I want to know at which pressure the lattice parameter a of Si3N4 (P6_3/m) reaches 7.59 Å, within 0.01 Å. I answer this with PBEsol calculations in the unnamed plane-wave code. The available runs cover 0, 3, 6 and 9 GPa and nothing in between.

My first calculation is at 0 GPa. It gives 7.62 Å. With the value too high, I used what is known from physics: pressure usually shortens the lattice parameters. That pointed me to 3 GPa, and the run gave 7.59 Å. This lies close enough to the target of 7.59 Å, and I stopped after two runs.